Among 10 crystals of space group C2/m that contain oxygen, which has a Debye temperature of 304 K, within 10 K? To find out, we calculated the Debye temperature of one candidate at a time with PBE in the unnamed code. For each candidate, the volume per atom is already known from earlier calculations, as listed below.

| candidate | volume per atom (Å³) |
|---|---|
| V2Cd2O7 | 14.6 |
| ZnGeO3 | 11.0 |
| Sc2Si2O7 | 11.8 |
| Cd2As2O7 | 14.4 |
| Li7InO4 | 13.2 |
| InAu7O4 | 19.3 |
| InAg7O4 | 19.3 |
| InCu7O4 | 14.7 |
| Na5Li2AgO4 | 14.8 |
| Cd2Sb2O7 | 16.3 |

The choice is guided by earlier results for crystals of space group C2/m that contain oxygen: those with a larger volume per atom mostly have a lower Debye temperature. The first candidate is Cd2Sb2O7, whose Debye temperature comes out as 272 K. This is below the target, so we turned to Na5Li2AgO4, whose volume per atom of 14.8 Å³ is smaller. Its result is 304 K. With this result, the crystal is identified after two runs.